## Candidates from crystals of four elements with a required longitudinal speed of sound

This search goes through 8 crystals of four elements to find one with a longitudinal speed of sound of 3.9 km/s within 0.1 km/s. The calculations use PET-OMAD-S in UPET 0.3.1, one crystal at a time.

Previous calculations have established the volume per atom of each candidate. These values are collected here.

| candidate | structure | volume per atom (Å³) |
|---|---|---|
| AlGa2Ag3S6 | P31m | 18.2 |
| Zr2Pd12Si3Ge | P-6 | 14.7 |
| Pd4Ge2SnPb | Cc | 17.8 |
| Sc2AlIn2N5 | R-3m | 11.1 |
| AlBPN | R3m | 11.4 |
| BeCdTeSe | Pmm2 | 24.8 |
| Al2BAs2P | Imm2 | 18.6 |
| ZnHgSeS | R3m | 23.7 |

Earlier results for crystals of four elements show that those with a larger volume per atom mostly have a lower longitudinal speed of sound. This guides the choice of the next candidate. The first candidate is Al2BAs2P, and its longitudinal speed of sound comes out as 6.5 km/s. That is above the target, so we choose BeCdTeSe, whose volume per atom of 24.8 Å³ is larger. It gives 4.0 km/s. This crystal therefore meets the requirement, which completes the search.